## Finding the strain along [100] under uniaxial stress at which Mo4Se7S (Pm) reaches a given density

Search for the strain along [100] under uniaxial stress that brings the density of Mo4Se7S (Pm) to 6.417 g/cm³, within 0.007 g/cm³, using rVV10 calculations in the unnamed plane-wave code. Possible settings for the runs: -2, -1, 0, +1 and +2 % only.

First run at 0 %: 6.385 g/cm³.
As the value is too low and stretching a crystal usually lowers its density, the search moves to -2 %. This gives 6.457 g/cm³.
Drawing a straight line through the last two points puts the target near -0.9 %. The closest setting on offer is -1 %. Result: 6.421 g/cm³.
Inside the tolerance, so search finished. Total: three runs.